## Pressure as a control on the lattice parameter c of AlCuAg2 (P4/mmm)

Which pressure gives AlCuAg2 (P4/mmm) a lattice parameter c of 3.793 Å, within 0.020 Å, is the question here, and calculations with MACE-MPA-0 in MACE 0.3.16 settle it. Runs are available at 0, 4, 8 and 16 GPa and at no other settings.

Starting at 0 GPa, we find 3.894 Å.

The search now has a value that is too high. Because pressure usually shortens the lattice parameters, it turns to 4 GPa, and this run produces 3.832 Å.

Drawing a straight line through the two latest results puts the target near 6.5 GPa. At 8 GPa, the closest setting on offer, the result is 3.780 Å.

This is within the tolerance of the target value, so the search ends.